The search described here concerns the biaxial strain in the (0001) plane at which the Fermi velocity of Zr (hcp) attains 3.606 ×10⁵ m/s, allowing a deviation of 0.008 ×10⁵ m/s. It relies on calculations with r2SCAN, run in VASP 6.6.1. The set of permitted settings comprises -3.6, -2.4, -1.2 and 0 % and nothing beyond these.

The first run, at 0 %, gives 3.762 ×10⁵ m/s. Because the initial run employed an extreme setting and its result exceeded the target, the search can continue in one direction only. The setting -1.2 % is taken next and yields 3.718 ×10⁵ m/s. A straight line through the last two runs reaches the target at about -4.3 %. The nearest available setting is -3.6 %, which gives 3.610 ×10⁵ m/s. The value falls within the accepted tolerance, which brings the search to an end after three runs.